The question is which biaxial strain in the (0001) plane brings the strain normal to the plane of InAlN2 (R3m) to 0.40 %, within 0.09 %. Calculations with PET-OMAD-S in UPET 0.3.1 answer it. The available settings are -1.6, -0.8, +0.8 and +1.6 %. No others can be run.

Starting at +0.8 % yields -0.43 %.

The value so far is too low. It is known that a crystal that is stretched in a plane usually gets thinner across it. This points to -1.6 %. The run there gave 0.85 %.

The linear estimate from the last two runs is about -0.76 %. The closest setting on offer is -0.8 %. The result is 0.43 %.

The value falls inside the tolerance. The search took three runs in all.